Here the question is which of 13 crystals that contain lead reaches a longitudinal speed of sound of 5.244 km/s, within 0.100 km/s. The candidates are calculated with SevenNet-l3i5 in SevenNet 0.13.0, one at a time.

We start from the mean atomic mass, which is known for all candidates. It is listed here:

| candidate | structure | mean atomic mass (u) |
|---|---|---|
| Ba3PbO | Pm-3m | 127.0 |
| SrHf2PbO6 | Fm-3m | 74.8 |
| CdPb2Te3 | P-3m1 | 151.6 |
| Mo3PbO8 | Immm | 51.9 |
| SiGePb2O8 | Pmmm | 53.6 |
| Ti2SnPb3O9 | Pmm2 | 65.3 |
| Pb2SbAs3O12 | P312 | 52.9 |
| ZnPb5Se2S4 | C2/m | 115.6 |
| GdAgPb | P6_3/mmc | 157.4 |
| AlGaPbO4 | Cc | 52.6 |
| SiGePb2O8 | Cmm2 | 53.6 |
| BaTiSnPbO6 | Ama2 | 60.7 |
| Na2PbO2 | I4/mmm | 57.0 |

Among crystals that contain lead, earlier results show a general pattern: where the mean atomic mass is higher, the longitudinal speed of sound is mostly lower. This helps guide the search.

The search starts with Na2PbO2, which gives 3.075 km/s. That is too low, so the next candidate should have a lower mean atomic mass: Mo3PbO8, at 51.9 u. It gives 5.255 km/s. That is close enough to 5.244 km/s, and the search ends with this crystal.